### Screening crystals that contain phosphorus for a wanted elastic constant C12

Among 9 crystals that contain phosphorus, the goal is an elastic constant C12 of 68.86 GPa, within 1.00 GPa. Candidates are calculated individually with r2SCAN+D3(BJ)-ATM using the unnamed code.

The formation energy values below come from earlier calculations, one for each candidate.

| candidate | structure | formation energy (eV/atom) |
|---|---|---|
| Al3AsP2 | P3m1 | −0.68 |
| InBPN | P3m1 | −0.26 |
| GaBPN | P3m1 | −0.53 |
| Al2InSbP2 | P3m1 | −0.41 |
| AlBPN | P3m1 | −0.89 |
| In4SbP3 | P-43m | −0.28 |
| AlGa2As2P | P3m1 | −0.52 |
| In2SbP | P-4m2 | −0.23 |
| Al2PN | R3m | −0.81 |

Earlier results for crystals that contain phosphorus suggest that a higher formation energy usually goes with a lower elastic constant C12, and we use that to guide the choice.

1. I started with Al3AsP2, whose elastic constant C12 comes out as 54.86 GPa.
2. The value is below the target. A crystal with a lower formation energy is needed, so I took AlBPN (formation energy of −0.89 eV/atom), and it gives 85.33 GPa.
3. A linear estimate based on the last two results points to a formation energy of around −0.78 eV/atom. I took Al2PN, whose formation energy of −0.81 eV/atom is closest, and got 69.12 GPa.

This crystal matches the target within tolerance, which ends the search.